I want to find, among 9 crystals that contain tellurium, one with a band gap of 0.220 eV, within 0.020 eV. I compute the candidates one after another with vdW-DF-cx in Quantum ESPRESSO. All structures used here had first been relaxed with PBE+D3(BJ). Known beforehand is the mean atomic mass of each candidate, as listed here:

| candidate | structure | mean atomic mass (u) |
|---|---|---|
| HfSiTe4 | Cmc2_1 | 119.50 |
| InTe | R3m | 121.21 |
| GaSbTeSe2 | R3m | 95.41 |
| ScBiTeSe2 | R3m | 107.90 |
| AlGa3Te2SeS | P3m1 | 75.30 |
| In3Te4 | R-3m | 122.12 |
| TiSnTe4 | P2/m | 112.83 |
| PtTe2 | CdI2 type | 150.09 |
| Bi4Sb4Te3Se3S6 | Pm | 106.75 |

For crystals that contain tellurium, earlier results show the mean atomic mass and the band gap mostly moving in opposite directions: a higher mean atomic mass, a smaller band gap. I choose the candidates with this in mind.

The first candidate is PtTe2, which gives 0.000 eV. The value is below the target. I move to In3Te4, whose mean atomic mass is lower (122.12 u), and obtain 0.000 eV. With the result below the target, I go to a lower mean atomic mass and calculate Bi4Sb4Te3Se3S6 (106.75 u). It gives 0.214 eV. This is the crystal sought. The search is complete.